## Finding the biaxial strain in the (001) plane that gives HfO2 (Pnma) its target strain normal to the plane

This memo tracks a search: for HfO2 (Pnma), what biaxial strain in the (001) plane brings the strain normal to the plane to -0.83 % within 0.20 %? Each run uses HSE06 in the unnamed code. Keep in mind that the calculations can only be done at -2.4, -1.2, +1.2 and +2.4 %.

First up is -1.2 %, giving 0.96 %. So far the result is too high. We know that a crystal that is stretched in a plane usually gets thinner across it, so that points to +1.2 % as the next setting. It gives -0.96 %. Close enough to the target of -0.83 %, so we are done after two runs. For the record, an interpolation between runs puts exactly -0.83 % at about +1.04 %.